Which of these 8 crystals of space group C222 has a band gap of 4.13 eV, within 0.20 eV? We'll check them one by one, using AM05 in SIESTA 5.4.2. The structures weren't relaxed with the same method. That was done beforehand with PBE.

Here's the mean atomic mass of each candidate. That part is known already.

```
candidate	mean atomic mass (u)
W2MoSi6	70.2
In8CuAu	117.9
Si2SnO6	30.1
ZrSi2O6	27.0
In3AsP2	80.2
Si2CO6	18.2
TiSi2O6	22.2
HfSi2O6	36.7
```

Earlier results on crystals of space group C222 tell us something. Mean atomic masses and band gaps mostly move in opposite directions there. A higher mean atomic mass points to a smaller band gap. That guides the search. For Si2SnO6, the band gap is 3.17 eV. That's our starting point. The value is too low, so we move to a lower mean atomic mass. We take TiSi2O6 (22.2 u) and get 4.05 eV. This crystal fits. The search ends here.